A target volume per atom among crystals of three elements

Target: a volume per atom of 19.57 Å³, within 0.50 Å³. Candidates: 9 crystals of three elements. Each is calculated in turn with SevenNet-0, using SevenNet.

Already known for every candidate is its mean atomic mass:

<table>
<tr><th>candidate</th><th>mean atomic mass (u)</th></tr>
<tr><td>SiSn3O8 (C2/m)</td><td>42.68</td></tr>
<tr><td>CaCuP (P6_3/mmc)</td><td>44.87</td></tr>
<tr><td>LiAlF4 (P-43m)</td><td>18.32</td></tr>
<tr><td>CaCu2Sn2 (P4/nmm)</td><td>80.92</td></tr>
<tr><td>Zr2CS (P6_3/mmc)</td><td>56.63</td></tr>
<tr><td>Ca3BiN (Pm-3m)</td><td>68.64</td></tr>
<tr><td>Ca2PbBr6 (P-3m1)</td><td>85.20</td></tr>
<tr><td>SrZnO2 (Cmcm)</td><td>46.25</td></tr>
<tr><td>ScZn2Ge2 (I4/mmm)</td><td>64.20</td></tr>
</table>

For crystals of three elements, a higher mean atomic mass has mostly gone with a larger volume per atom in earlier results, and the choice follows this.

Ca3BiN is calculated first and gives 23.81 Å³. The value exceeds the target, so the choice moves to a lower mean atomic mass. SrZnO2 (46.25 u) gives 14.33 Å³. A linear estimate puts the target at a mean atomic mass of about 58.63 u. Zr2CS, at 56.63 u, is the nearest remaining candidate and gives 15.63 Å³. The result is below the target. A higher mean atomic mass is needed, so ScZn2Ge2 (64.20 u) comes next and gives 17.57 Å³. All four runs are done, and none gives the wanted crystal. By the search rule and the results, its mean atomic mass should be between 64.20 u and 68.64 u, but no untried candidate falls there. The closest result was 17.57 Å³, for ScZn2Ge2.